Using UPET with PET-OMat-S, the elastic constant C44 is calculated for one candidate at a time, to find which of 11 crystals that contain aluminium has a value of 129.23 GPa, within 4.00 GPa. From previous calculations, the formation energy is known for all of the candidates. These values are collected in the table.

```
candidate,formation energy (eV/atom)
AlNiCu (I4mm),-0.3463
AlInAs2 (P-4m2),-0.3426
Al4In2As5P (P3m1),-0.1399
AlNiPt (P3m1),-0.4506
Sc4AlN5 (R-3m),-1.7858
Zn2Al3Ni5 (P4/mmm),-0.4936
Al4InSb5 (R3m),-0.1275
Al3GaIn2As6 (P3m1),-0.3443
Al4InSb2As3 (R3m),-0.2659
Al2Cu3Ag (P3m1),-0.0316
AlPt (CsCl type),-0.9385
```

Earlier results for crystals that contain aluminium show that those with a higher formation energy mostly have a lower value of the elastic constant C44. This was used to guide the choice of candidates. Al3GaIn2As6 is calculated first, with a result of 27.90 GPa. Since the result is below the target, a crystal with a lower formation energy is chosen next. This is Sc4AlN5, whose formation energy is -1.7858 eV/atom, and it gives 130.79 GPa. This is within the tolerance of the target, so this crystal is the one that was looked for.